# Locating a chosen maximum zone-centre phonon frequency without LO shift among crystals of space group P-6m2

Which of 9 crystals of space group P-6m2 has a maximum zone-centre phonon frequency without LO shift of 470.4 cm⁻¹, within 10.0 cm⁻¹? To find out, the maximum zone-centre phonon frequency without LO shift is calculated with r2SCAN+D3(BJ)-ATM in the unnamed plane-wave code for one candidate at a time. The table that follows lists the volume per atom of each candidate, taken from earlier calculations.

```json
[
  {"candidate": "WMoSe2S2", "volume per atom (Å³)": 19.4},
  {"candidate": "NbMoS4", "volume per atom (Å³)": 18.9},
  {"candidate": "NbWS4", "volume per atom (Å³)": 18.9},
  {"candidate": "WMoSe4", "volume per atom (Å³)": 20.8},
  {"candidate": "GaInS2", "volume per atom (Å³)": 24.1},
  {"candidate": "Al4B4As3PN4", "volume per atom (Å³)": 15.6},
  {"candidate": "TaNbN2", "volume per atom (Å³)": 10.6},
  {"candidate": "WMoS4", "volume per atom (Å³)": 18.2},
  {"candidate": "TaMoS4", "volume per atom (Å³)": 18.9}
]
```

Earlier results for crystals of space group P-6m2 show that those with a larger volume per atom mostly have a lower maximum zone-centre phonon frequency without LO shift. This trend guides the choice of candidates.

The first candidate is NbMoS4, whose maximum zone-centre phonon frequency without LO shift comes out at 452.4 cm⁻¹. The result lies below the target. The next candidate therefore has a smaller volume per atom, namely WMoS4 at 18.2 Å³, and gives 472.9 cm⁻¹. This crystal is the one sought, and the search ends after two runs.